Which of 12 crystals that contain antimony has an effective electron mass of 0.531 mₑ, within 0.010 mₑ? The effective electron mass is calculated with r2SCAN+rVV10 in VASP, one candidate at a time. Before the property calculations, each structure was relaxed with rev-vdW-DF2. The candidates and their band gaps, as obtained in earlier calculations:

<table>
<tr><th>candidate</th><th>structure</th><th>band gap (eV)</th></tr>
<tr><td>Ge2Sb2S5</td><td>P-3m1</td><td>0.489</td></tr>
<tr><td>Ge2Sb2Se2S3</td><td>P3m1</td><td>0.344</td></tr>
<tr><td>SnBiSbTe4</td><td>R3m</td><td>0.396</td></tr>
<tr><td>GeBiSbTe4</td><td>Cm</td><td>0.321</td></tr>
<tr><td>B2SbN3</td><td>P6_3/mcm</td><td>0.793</td></tr>
<tr><td>GeBi2Sb2S7</td><td>P-3m1</td><td>0.595</td></tr>
<tr><td>TaPb2SbO6</td><td>Pmm2</td><td>0.748</td></tr>
<tr><td>GeBi3SbSe7</td><td>P3m1</td><td>0.434</td></tr>
<tr><td>BSbN2</td><td>P-3m1</td><td>1.721</td></tr>
<tr><td>Ge2Sb2Te4S</td><td>R3m</td><td>0.426</td></tr>
<tr><td>NbSn2SbO6</td><td>Amm2</td><td>1.351</td></tr>
<tr><td>Ge2SbSe2I3</td><td>Cmcm</td><td>0.732</td></tr>
</table>

Earlier results for crystals that contain antimony show that those with a larger band gap mostly have a larger effective electron mass. This guides the choice of candidates.

First run: GeBi2Sb2S7, giving 0.243 mₑ. The result is below the target. We move to a larger band gap and take BSbN2 (1.721 eV), which gives 0.533 mₑ. That is the crystal sought. Search complete after two runs.